We want the pressure at which CaC2 (I4/mmm) has a lattice parameter c of 6.19 Å. A deviation of up to 0.01 Å is acceptable. The calculations use PBEsol+D3(BJ) in Quantum ESPRESSO 7.5. Runs are possible only at the settings 0, 2, 4, 6 and 8 GPa.

The first run is at 0 GPa. It gives 6.30 Å. We have a value that is too high. It is known that pressure usually shortens the lattice parameters. That points the search toward 2 GPa. With 2 GPa we obtain 6.26 Å. A straight line through the last two runs reaches the target at about 5.5 GPa. The nearest available setting is 6 GPa. It gives 6.20 Å. This is within the tolerance. The search ends here.